Among 12 crystals that contain iron, which one has a net spin moment per atom of 0.93 μB to within 0.07 μB? We calculate the net spin moment per atom with PBEsol in SIESTA 5.4.2, taking one candidate at a time. For each candidate, the mean nearest-neighbour distance is already known from earlier calculations, and we list it below.

```
candidate          mean nearest-neighbour distance (Å)
Fe3Co (P4/mmm)                                   2.431
FeRh (CsCl type)                                 2.573
K2LiFeH6 (P4/mmm)                                1.923
Fe2NiCu2 (Immm)                                  2.459
MnFeNiPt (P4mm)                                  2.528
RbScFeN2 (P-4m2)                                 2.258
FePt3 (R-3m)                                     2.636
Fe2Co (Fmmm)                                     2.418
MgFeO3 (R-3)                                     1.900
FeCo2Pd (I4/mmm)                                 2.551
MnFeSb2O6 (R3)                                   1.993
FeCuSe2 (P3m1)                                   2.363
```

For crystals that contain iron, earlier results indicate that the net spin moment per atom is mostly larger where the mean nearest-neighbour distance is larger. The choice of candidates follows this trend. The search opens with FeRh, which gives 2.11 μB. Too high. Following the rule of thumb, we move to a smaller mean nearest-neighbour distance and calculate RbScFeN2 (2.258 Å), which gives 0.45 μB. A straight line through the last two results puts the target at a mean nearest-neighbour distance of about 2.349 Å. Of the candidates left, FeCuSe2 comes nearest, at 2.363 Å, and it gives 0.95 μB. The result agrees with the target within the tolerance, so the search ends with this crystal.